Which pressure gives the target shortest interatomic distance for HgSe (zinc blende)

The question was at which pressure the shortest interatomic distance of HgSe (zinc blende) reached 2.54 Å, within 0.01 Å. I answered it with calculations using PBEsol in the unnamed plane-wave code. The set of settings open to calculation was -2, -1, 0, 0.9, 2.1, 4.5, 9, 15, 22.5 and 30 GPa, and nothing else.

The starting point was 0 GPa, and the run there gave 2.66 Å. Since pressure usually brings the atoms closer together and the current value was too high, the next run went to 15 GPa. That run gave 2.50 Å. A linear estimate from the previous two points gave about 11.25 GPa. I ran the nearest available setting, 9 GPa, which gave 2.55 Å. That matched the target of 2.54 Å within the tolerance, so I stopped.